Question: at what pressure does the volume per atom of Zr (hcp) reach 21.8 Å³, within 0.1 Å³? I answered this with PBEsol calculations in Quantum ESPRESSO. The setting can only take the values 0, 1.5, 3 and 4.5 GPa.

At 1.5 GPa the result is 22.1 Å³. Current result: too high. Pressure lowers the volume per atom, so the correction points one way, and 4.5 GPa is the next run. It gives 21.5 Å³. Fitting a line through the last two results puts the target near 3.0 GPa. I ran the nearest setting, 3 GPa: 21.8 Å³. That is close enough to 21.8 Å³ to be within the tolerance, so no further runs are needed.

For reference, here are the runs in the sequence they were done.

| pressure (GPa) | volume per atom (Å³) |
|---|---|
| 1.5 | 22.1 |
| 4.5 | 21.5 |
| 3 | 21.8 |